Identifying, among crystals that contain copper, a crystal with the required Fermi velocity

The question is which of 11 crystals that contain copper has a Fermi velocity of 11.568 ×10⁵ m/s, to within 0.400 ×10⁵ m/s. The Fermi velocity is calculated for one candidate at a time with SIESTA at the optB88-vdW level.

From earlier work, the mean nearest-neighbour distance is available for each of the candidates, and is collected in the following table.

```
candidate  structure  mean nearest-neighbour distance (Å)
TiCu2Mo         P4mm                               2.6170
Ni2CuSn      Heusler                               2.6036
TiCoCu2         P4mm                               2.4737
NiCu2Ag       I4/mmm                               2.6211
LaCu2         P6/mmm                               2.7118
CuAg         WC type                               2.7479
CdCu       CsCl type                               2.7611
CoCuSe2        P-4m2                               2.4376
AlCu       CsCl type                               2.6028
Co2NiCu       P4/mmm                               2.4625
NiCu2Pt       I4/mmm                               2.6103
```

Among crystals that contain copper, a larger mean nearest-neighbour distance has generally gone together with a higher Fermi velocity in earlier results. The search makes use of this.

Starting with LaCu2, one obtains a Fermi velocity of 5.396 ×10⁵ m/s.

The value lies below the target, and CdCu, whose mean nearest-neighbour distance of 2.7611 Å is larger, is tried next. The result is 14.180 ×10⁵ m/s.

A linear estimate places the target at a mean nearest-neighbour distance of about 2.7464 Å, and the remaining candidate nearest to it is CuAg, whose mean nearest-neighbour distance is 2.7479 Å. Its result is 11.671 ×10⁵ m/s.

This is the crystal that was sought, and the search ends after three runs.